## Solving for the biaxial strain in the (0001) plane at which GeTe (R3m) reaches a target mean nearest-neighbour distance

Task: find the biaxial strain in the (0001) plane that brings the mean nearest-neighbour distance of GeTe (R3m) to 2.833 Å. The result may deviate by 0.002 Å. We compute with MACE-MPA-0 in MACE. The search is limited to the settings -1.6, -0.8, 0, +0.8 and +1.6 %.

A run at 0 % comes first. It returns 2.845 Å. The value so far is too high. We know that stretching a crystal usually moves its atoms apart. The next setting is therefore -1.6 %. It gives 2.824 Å. Draw a straight line through the last two points. It meets the target near -0.91 %. At -0.8 %, the closest setting, we get 2.834 Å. The run at -0.8 % gives 2.834 Å, which meets the target. In total, three runs were made.